Selecting from bromine-doped crystals that contain iodine on the basis of gap between filled and empty levels

This study searches 8 bromine-doped crystals that contain iodine for a gap between filled and empty levels of 3.360 eV within 0.100 eV. Each candidate is evaluated in turn with PBEsol as implemented in VASP 6.6.1. Previously computed values of the distance to the site's neighbours are collected for all candidates in the following table.

| candidate | crystal structure | defect | mean distance to neighbours (Å) |
|---|---|---|---|
| Sc2PICl2 | – | Br-doped, sheet, cell of 24 atoms | 2.7860 |
| CrH12IN4Cl2 | C2/m | Br-doped, cell of 40 atoms | 2.3656 |
| Ba2AgIO6 | Fm-3m | Br-doped, cell of 40 atoms | 1.8751 |
| AgI | wurtzite | Br-doped, cell of 36 atoms | 2.7018 |
| CuI | zinc blende | Br-doped, cell of 32 atoms | 2.4744 |
| KI | CsCl type | Br-doped, cell of 32 atoms | 3.5839 |
| LiCu3I4 | P-43m | Br-doped, cell of 32 atoms | 2.4843 |
| KNaI2 | R-3m | Br-doped, cell of 28 atoms | 3.2176 |

Among bromine-doped crystals that contain iodine, previous calculations show that a larger distance to the site's neighbours generally accompanies a larger gap between filled and empty levels. The selection is informed by this correlation.

The first candidate, Br-doped CrH12IN4Cl2, gives a gap between filled and empty levels of 2.139 eV. With the value too low, a larger distance to the site's neighbours is sought, and Br-doped Sc2PICl2 (2.7860 Å) is selected. It returns 0.908 eV. With Br-doped Sc2PICl2, the result diverges from the target despite the rule of thumb, suggesting that factors other than the distance to the site's neighbours also play a role. The search goes on. Since the result lies below the target, the next candidate should have a larger distance to the site's neighbours. The choice is Br-doped KI (3.5839 Å), giving 3.297 eV. The result agrees with 3.360 eV within the tolerance, so this crystal is the one sought.